Which of the point defects in crystals that contain nickel has the defect formation energy we want?

Our task is to find, among 10 point defects in crystals that contain nickel, a crystal whose defect formation energy is 1.8 eV, within 0.1 eV. We use PBE in the unnamed code and calculate one candidate after another.

The table below lists the maximum shift of a host atom for each candidate, taken from earlier calculations.

```
candidate,crystal structure,defect,max. shift of a host atom (Å)
CoNiSi2,P2_1,"Si vacancy (next to 4 Co, 3 Ni and 6 Si), cell of 31 atoms",0.13
NiPtSiGe,Pm,"Ge vacancy (8-fold site), cell of 31 atoms",0.21
Ni2SiGe,Pmm2,"Si vacancy, cell of 31 atoms",0.15
Al3NiCu2,P2/m,"Cu-on-Ni antisite, cell of 24 atoms",0.05
Al4NiCu2,R3m,"Ni-on-Al antisite (site 2 of 4), cell of 28 atoms",0.11
Ti2CoNiSi8,Cmmm,"Ni-on-Si antisite (next to 2 Co, 4 Si and 2 Ti), cell of 24 atoms",0.04
LaYNi2C4,Pmm2,"Y vacancy, cell of 31 atoms",0.25
Co2Ni2SiGe,Pm,"Co-on-Ge antisite (next to 6 Co and 4 Ni), cell of 24 atoms",0.11
La2ZnNiSb4,P-4m2,"Sb-on-Ni antisite, cell of 32 atoms",0.32
Ni3Pd2Pt3Si4,Pm,"Pd vacancy (12-fold site), cell of 23 atoms",0.22
```

To choose well, we use what earlier results show for point defects in crystals that contain nickel, namely that a larger maximum shift of a host atom mostly comes with a higher defect formation energy.

1. Our first candidate, the Y vacancy in LaYNi2C4, gives 2.9 eV.
2. That is too high, so next we try a crystal with a smaller maximum shift of a host atom: the Si vacancy in Ni2SiGe, whose maximum shift of a host atom is 0.15 Å. It gives 1.8 eV.

So this is the crystal we were looking for, and the search stops here after two runs.